Among 9 crystals that contain potassium, the search looks for a formation energy of −1.4019 eV/atom, within 0.0500 eV/atom. Each candidate receives its own calculation with PBEsol in GPAW 26.7.0.

Earlier calculations provide the volume per atom of every candidate. The table shows these values.

| candidate | structure | volume per atom (Å³) |
|---|---|---|
| KYPb2O6 | I-42m | 14.17 |
| KNbSe3 | R3m | 26.46 |
| Cs3KAg4O4 | Imm2 | 25.30 |
| K5NaSb2 | P3m1 | 39.68 |
| K4CdP2 | R-3m | 34.94 |
| K2BrCl | R-3m | 32.38 |
| KVTe2 | R3m | 28.28 |
| KCdSb | P4/nmm | 30.86 |
| CsKCdSe2 | P-4m2 | 34.18 |

The search relies on a trend from earlier results for crystals that contain potassium: where the volume per atom is larger, the formation energy is mostly higher as well.

KVTe2 comes first and gives −0.5488 eV/atom. The result exceeds the target. The search moves to a smaller volume per atom and takes Cs3KAg4O4 (25.30 Å³), which gives −0.7755 eV/atom. By a linear estimate, the target corresponds to a volume per atom of about 17.07 Å³. Of the candidates left, KYPb2O6 with 14.17 Å³ comes closest and returns −1.6281 eV/atom. After three runs, the search stops with no crystal found. The results and the guiding rule give the wanted crystal a volume per atom between 14.17 Å³ and 25.30 Å³, yet none of the untried candidates lies there. KYPb2O6 comes closest, with −1.6281 eV/atom.